**The longitudinal speed of sound of crystals that contain niobium: a screening**

We search 15 crystals that contain niobium for one whose longitudinal speed of sound equals 6.13 km/s within 0.10 km/s. Each candidate in turn gets a calculation with PET-OMat-S in UPET 0.3.1. The table below lists the mean atomic mass of each candidate, which is already known:

```
candidate,structure,mean atomic mass (u)
Nb3W,P2/m,115.6
Ta2Nb3,R-3m,128.1
Ti3Nb3SiGe2,P-62m,66.2
NbP,I4_1md,61.9
TaNb2CN2,P3m1,67.8
TaNbS8,P422,53.0
NbCo,CsCl type,75.9
ZrNb2Mo3N6,P3m1,54.1
Ta2NbCrP4,Pmn2_1,78.8
Nb3MoN4,Pmm2,53.8
NbH2,fluorite,31.6
ZrHf3Nb2N6,P3m1,74.7
NbC,zinc blende,52.5
Nb3MoN4,P-6m2,53.8
NbAl,Cmmm,59.9
```

Earlier results for crystals that contain niobium show that those with a higher mean atomic mass mostly have a lower longitudinal speed of sound, and this guides the choice of the next candidate. Starting with Nb3MoN4 (Pmm2), we find a longitudinal speed of sound of 8.20 km/s. A higher mean atomic mass should bring the value down, so we try Nb3W (115.6 u) and find 4.58 km/s. Joining the last two results by a straight line, we expect the target at a mean atomic mass of about 89.1 u. Ta2NbCrP4, at 78.8 u, lies nearest and gives 6.07 km/s. With this result, the search has found the crystal it needs.